### The density of AgGaS2 (I-42d) as a function of biaxial strain in the (110) plane

The task is to find the biaxial strain in the (110) plane that brings the density of AgGaS2 (I-42d) to 4.523 g/cm³ within 0.009 g/cm³. To this end, calculations were performed with PET-OMat-S in UPET. The available settings are limited to -1.6, -0.8, 0, +0.8 and +1.6 %, and calculations at intermediate values are not possible.

The initial run was made at 0 % and produced 4.538 g/cm³.

The value obtained so far is too high. Since stretching a crystal usually lowers its density, the next run was made at +0.8 %, which gives 4.495 g/cm³. Although the target of 4.523 g/cm³ lies between the results of the neighbouring settings 0 % and +0.8 %, neither result is within the tolerance, and the search concludes here. The closest is 0 %, with 4.538 g/cm³. A linear estimate between the two results puts the target near +0.28 %.